The aim is to find the biaxial strain in the (001) plane at which Ge4TeSe3 (Pm) has a density of 5.77 g/cm³, within 0.01 g/cm³. The density is calculated with vdW-DF-cx in SIESTA. Runs are possible only at the following settings: -3, -2, -1 and 0 %.

At 0 %, the first calculation yields 5.48 g/cm³. So far the result is too low. It is known that stretching a crystal usually lowers its density. The next setting is therefore -1 %, and it yields 5.58 g/cm³. A straight line through the two latest results gives about -2.9 %. The nearest setting that can be used is -3 %. It gives 5.77 g/cm³. That lies within the tolerance, so no further run is needed. Total: three runs.

Below, the complete sequence of runs is given as a table, from first to last.

| strain (%) | density (g/cm³) |
|---|---|
| 0 | 5.48 |
| -1 | 5.58 |
| -3 | 5.77 |